Determination of the biaxial strain in the (100) plane at which GeSnS4 (I-4) attains a target mean nearest-neighbour distance

Target: a mean nearest-neighbour distance of 2.2602 Å (tolerance 0.0004 Å) for GeSnS4 (I-4), adjusted through the biaxial strain in the (100) plane. Method: r2SCAN, the unnamed code. Within this data set, the setting takes the values 0, +1.5, +3 and +4.5 % only.

The first run, at 0 %, gives 2.2544 Å.

The result is too low. The side of the next step is fixed by the fact that stretching a crystal usually moves its atoms apart, and the run at +3 % gave 2.2603 Å.

With this result inside the tolerance, the search is complete. It required two runs.